The question was which of 11 crystals that contain vanadium has a density of 7.39 g/cm³, within 0.20 g/cm³. The density had to be calculated with HISS+SOC in the unnamed plane-wave code for one candidate at a time. Below is the mean atomic mass of every candidate, which did not need to be calculated:

| candidate | structure | mean atomic mass (u) |
|---|---|---|
| ZrV2C | Cmcm | 51.28 |
| NbVN2 | P3m1 | 42.97 |
| NbV3 | P4/mmm | 61.43 |
| VMo7 | P4/mmm | 90.32 |
| V3W | P4/mmm | 84.17 |
| V6CN2 | P-31m | 38.41 |
| V3Mo | P4/mmm | 62.19 |
| NbV2C | Cmcm | 51.70 |
| MgV2O6 | C2/m | 24.69 |
| TiV2C | Cmcm | 40.44 |
| V3MoN4 | P-6m2 | 38.10 |

To choose the next candidate, I relied on earlier results for crystals that contain vanadium: those with a higher mean atomic mass mostly show a higher density.

I began with NbVN2, whose density came out as 6.23 g/cm³. To bring the value up, the next crystal needed a higher mean atomic mass. I took NbV2C, with 51.70 u, and the result was 7.44 g/cm³. The search can stop here, as this crystal matches the target value, 7.39 g/cm³.